For Hf3AlN (Cmcm), the volume per atom depends on biaxial strain in the (001) plane. The aim is a value of 17.29 Å³, within 0.02 Å³. The calculations are done with PBE in VASP. The settings at which a calculation may be performed are restricted to 0, +0.75, +1.5 and +2.25 %.

The search begins at 0 %. There the value is 16.79 Å³. So far the result was too low. It is known that stretching a crystal usually gives it more volume. That pointed to +1.5 % as the next setting. The run gave 17.12 Å³.

A linear estimate from the last two runs points to about +2.27 %. The run at +2.25 % is the nearest possible. Its value is 17.28 Å³. The target is 17.29 Å³, and this is within the tolerance. We stop here.